Here the aim is to adjust the biaxial strain in the (0001) plane until the minimum direct gap of MoN2 (P-6m2) comes within 0.020 eV of 1.134 eV. Each run is a calculation with TASK in GPAW. The geometry of each crystal was fixed in advance by a relaxation with r2SCAN. Only the settings 0, +0.75, +1.5 and +2.25 % are available for the calculations.

At +2.25 %, the calculated value is 0.951 eV.

With the first run at an end of the range and its result too low, the remaining candidates lie on one side. +1.5 % is run next and gives 1.076 eV.

The change went the right way but fell short. A further step, to +0.75 %, yields 1.194 eV.

This search finds no suitable setting. The target of 1.134 eV lies between the results of the neighbouring settings +0.75 % and +1.5 %, and both are outside the tolerance. The result of +1.5 %, 1.076 eV, is the closer one. If we draw a straight line between the two results, it reaches the target at about +1.13 %.